Among 8 crystals that contain silver, we seek one whose melting point is 1299.01 K within 10.00 K, calculating candidates one by one with r2SCAN in VASP. Melting was simulated with a machine-learned potential, and the result corrected to r2SCAN.

Values of the bulk modulus, known from earlier calculations, are given for each candidate in the table below.

| candidate | bulk modulus (GPa) |
|---|---|
| AlAgTe2 (I-42d) | 47 |
| GaAgSe2 (I-42d) | 58 |
| InAgS2 (I-42d) | 59 |
| AgBr (rock salt) | 46 |
| InAgSe2 (I-42d) | 51 |
| AlAgS2 (I-42d) | 71 |
| MgAg (CsCl type) | 71 |
| AgGaS2 (I-42d) | 69 |

The choice is guided by earlier results for crystals that contain silver: in these, a higher bulk modulus mostly comes with a higher melting point.

First, InAgSe2 is calculated, giving a melting point of 1021.66 K. The value is too low, which points to a higher bulk modulus. The next candidate, InAgS2 at 59 GPa, gives 1203.80 K. With the result below the target, the search moves to a higher bulk modulus and takes AgGaS2 (69 GPa), which gives 1296.74 K. The search therefore ends here, with this crystal as the one sought.